Matching a prescribed formation energy within crystals of space group I4/mcm

Which of 9 crystals of space group I4/mcm has a formation energy of -3.5863 eV/atom, to within 0.0200 eV/atom? The formation energy is obtained candidate by candidate from LDA calculations in the unnamed plane-wave code.

From earlier calculations, the candidates have the following values of volume per atom.

\begin{tabular}{lr}
\hline
candidate & volume per atom (Å³) \\
\hline
Na2Au & 23.111 \\
EuTiO3 & 11.210 \\
Mo5Ge3 & 14.515 \\
AuPb2 & 24.576 \\
Cd2Au & 19.530 \\
Li2Au & 16.694 \\
Al3Mo5 & 14.743 \\
Hf2Ir & 18.835 \\
Mo5Si3 & 13.810 \\
\hline
\end{tabular}

Earlier results for crystals of space group I4/mcm show that those with a larger volume per atom mostly have a higher formation energy. This trend guides the choice of candidates.

For the first candidate, Mo5Si3, the calculation gives -0.4522 eV/atom.

This is too high, so a crystal with a smaller volume per atom is taken next: EuTiO3, whose volume per atom is 11.210 Å³. It gives -3.5800 eV/atom.

The result matches the target of -3.5863 eV/atom within the tolerance, so this is the crystal that was looked for.